Task: among 11 crystals that contain lead, find one whose minimum direct gap is 1.79 eV, within 0.10 eV. The minimum direct gap comes from PBE calculations in VASP, done one at a time.

Earlier calculations give the mean nearest-neighbour distance for each candidate, as listed below.

| candidate | mean nearest-neighbour distance (Å) |
|---|---|
| Cs2SnPbBr6 (P4/mmm) | 3.21 |
| Pb5SeS4 (Immm) | 3.00 |
| SrHf2PbO6 (Amm2) | 2.15 |
| CdPb3S4 (R-3m) | 2.92 |
| Rb6PbO5 (I4mm) | 2.53 |
| Sc2PbTe4 (Pnma) | 2.96 |
| SrZrHfPbO6 (R3m) | 2.15 |
| ScTaPb2O6 (Amm2) | 2.06 |
| SnPb6S7 (R-3m) | 2.99 |
| PbSnS3 (Pnma) | 2.60 |
| HfPbO3 (I4/mcm) | 2.21 |

The search relies on a trend seen in earlier results for crystals that contain lead. Those with a larger mean nearest-neighbour distance mostly have a smaller minimum direct gap.

First comes ScTaPb2O6, with a minimum direct gap of 2.92 eV.

That is too high, so the next candidate has a larger mean nearest-neighbour distance: Rb6PbO5, with 2.53 Å. It gives 1.30 eV.

That is too low, so the next candidate has a smaller mean nearest-neighbour distance: HfPbO3, with 2.21 Å. It gives 2.36 eV.

Given the rule of the search and the results of three runs, the wanted mean nearest-neighbour distance should be between 2.21 Å and 2.53 Å. No candidate that has not yet been tried has a value in that span, so the search ends without a match. The best result was 1.30 eV, for Rb6PbO5.